## Screening of crystals of space group P2_1 for a specified minimum direct gap

The task is to find which of 8 crystals of space group P2_1 has a minimum direct gap of 3.90 eV, to within 0.10 eV. The minimum direct gap is calculated for one candidate at a time with PBEsol in GPAW. The crystal structures were relaxed beforehand with r2SCAN. The candidates and their known mean atomic masses are listed below.

| candidate | mean atomic mass (u) |
|---|---|
| ZrGeO4 | 38.0 |
| ZrTiO4 | 33.8 |
| SiGeAs2O | 53.3 |
| SiGeP2O | 35.7 |
| WMoO6 | 47.0 |
| SiGeO4 | 27.5 |
| ZrHfO4 | 55.6 |
| SiGeN2O | 28.9 |

In crystals of space group P2_1, earlier calculations show the minimum direct gap tending to be smaller when the mean atomic mass is higher. Candidates are chosen with this in mind. The first candidate is ZrHfO4, with a minimum direct gap of 3.74 eV. This is below the target, so a crystal with a lower mean atomic mass was chosen next: SiGeAs2O, whose mean atomic mass is 53.3 u. It gives 1.18 eV. SiGeAs2O went the wrong way, against the expected trend. Evidently the mean atomic mass does not decide the matter alone. Next comes SiGeN2O, chosen for its lower mean atomic mass of 28.9 u because the last result was too low, and it yields 3.90 eV. This is the crystal sought, and the search ends after three runs.